## Screening crystals that contain phosphorus by density

This section searches 8 crystals that contain phosphorus for a density of 3.407 g/cm³ within 0.200 g/cm³. Each candidate is calculated in turn with PBEsol in VASP 6.6.1.

For all candidates, the mean atomic mass is known in advance, as the following table shows.

| candidate | mean atomic mass (u) |
|---|---|
| Al2GaP3 (I-4m2) | 36 |
| BaHgP (P6_3/mmc) | 123 |
| Ca3SbP (Pmm2) | 55 |
| CuSiP2 (I-42d) | 38 |
| Cr6Sb5P (R32) | 79 |
| PbBiP12 (P-1) | 56 |
| B7As2P3N2 (Imm2) | 25 |
| B3P2N (P3m1) | 18 |

For crystals that contain phosphorus, earlier results link a higher mean atomic mass to a mostly higher density, and the search relies on this link.

The first candidate is PbBiP12, and its density comes out as 5.056 g/cm³. The value exceeds the target, so we move to B7As2P3N2, whose mean atomic mass of 25 u is lower. It gives 3.960 g/cm³. To bring the result down, we take a crystal with a lower mean atomic mass, namely B3P2N at 18 u. Its result is 3.091 g/cm³. After three runs, the search ends without a match. The results so far and the rule that guides the search place the wanted crystal at a mean atomic mass between 18 u and 25 u, yet none of the untried candidates falls in this range. The closest result is that of B3P2N, at 3.091 g/cm³.